# Which of the crystals of space group P3m1 has the maximum zone-centre phonon frequency without LO shift I want?

Here the task is to find, among 12 crystals of space group P3m1, a crystal whose maximum zone-centre phonon frequency without LO shift is 301 cm⁻¹, with a tolerance of 7 cm⁻¹. Each candidate is calculated separately with Stillinger-Weber, running LAMMPS 22 Jul 2025.

The table below lists the mean atomic mass of each candidate, which is already known.

```
candidate   mean atomic mass (u)
Zn5HgSe6                    83.4
Zn5HgS6                     60.0
Hg6TeSe3S2                 136.0
Cd3HgTe4                   131.0
Cd4Hg2Se5S                 106.5
Zn5HgTe6                   107.8
Zn5HgTe5Se                 103.7
Cd3Hg5S8                    99.8
Hg3TeS2                    132.2
Zn3CdTe3Se                  96.3
Hg4TeSe3                   145.9
Cd3HgS4                     83.3
```

For crystals of space group P3m1, I know from earlier results that the maximum zone-centre phonon frequency without LO shift mostly falls as the mean atomic mass rises. Where I need a lower maximum zone-centre phonon frequency without LO shift, I pick a candidate whose mean atomic mass is higher. Starting with Cd3Hg5S8, I get 375 cm⁻¹. The result is too high. The next candidate should have a higher mean atomic mass, so I take Cd3HgTe4, with 131.0 u, and obtain 202 cm⁻¹. A linear estimate from the last two runs gives a mean atomic mass of about 113.1 u. The closest candidate still available is Zn5HgTe6, at 107.8 u, and it comes out at 276 cm⁻¹. Too low, then. I move to Zn5HgTe5Se, whose mean atomic mass is lower at 103.7 u, and get 300 cm⁻¹. The result lies within the tolerance of the target, which makes this the crystal I wanted.